We have 8 crystals that contain bismuth. We want one whose band gap is 2.1 eV, give or take 0.1 eV. The band gap comes from mBJ calculations in VASP, one crystal after another. Before these calculations, the structures had been relaxed with PBEsol. Known in advance: the mean atomic mass of each candidate. Here it is:

| candidate | mean atomic mass (u) |
|---|---|
| KBiS2 (R-3m) | 78 |
| ScFeBi2O6 (R3) | 61 |
| TaInBiSbO8 (Cm) | 63 |
| Bi2SeO2 (I4/mmm) | 106 |
| NaBiS2 (R-3m) | 74 |
| RbBiS2 (R-3m) | 90 |
| BiSbTe3 (Cc) | 143 |
| LiBiO3 (R-3c) | 53 |

We use a trend from earlier results. In crystals that contain bismuth, the band gap is mostly smaller when the mean atomic mass is higher. We calculate NaBiS2 first. It gives 2.3 eV. Since the result is too high, we choose a crystal with a higher mean atomic mass. This is KBiS2, at 78 u. Its result is 2.3 eV. The result is above the target. Next: a crystal with a higher mean atomic mass, namely RbBiS2 (90 u). Result: 2.1 eV. So the search ends with this crystal, close enough to 2.1 eV.